Selecting from crystals of four elements by formation energy

Among 12 crystals of four elements, we seek one with a formation energy of -0.47 eV/atom ± 0.10 eV/atom, computing candidates in turn with PBEsol using Quantum ESPRESSO.

Known values of mean atomic mass for all candidates are given below.

```
candidate    structure  mean atomic mass (u)
CaMoPb2O6        Fm-3m                 64.64
BaReBiSb        I4/mmm                163.57
FeCo3Ni3Pd2       P31m                 69.06
GaInSbP           Pmm2                 84.32
Ca2ZrHfO6       P4/mmm                 44.59
HfTaAl4C5          R3m                 47.95
Ta2Nb3V2C7         R3m                 59.04
FeAgAsCl           R3m                 68.52
CaTi2PbO6         Cmcm                 43.90
Cd6TeSe3S2          C2                 91.92
TaAlNiCu          P4mm                 82.54
PbSbAsO6          P312                 55.54
```

Earlier results show that crystals of four elements with a higher mean atomic mass mostly have a higher formation energy. The selection follows this trend. The calculation begins with Ta2Nb3V2C7 and yields -0.59 eV/atom. Since the value lies below the target, we turn to CaMoPb2O6, whose mean atomic mass is higher at 64.64 u. It gives -1.88 eV/atom. The result of CaMoPb2O6 moved away from the target, against the rule of thumb, so the mean atomic mass is not all that counts. The search continues. To raise the result, the next candidate has a higher mean atomic mass: Cd6TeSe3S2 at 91.92 u, yielding -0.54 eV/atom. This crystal is the one sought, and the search ends.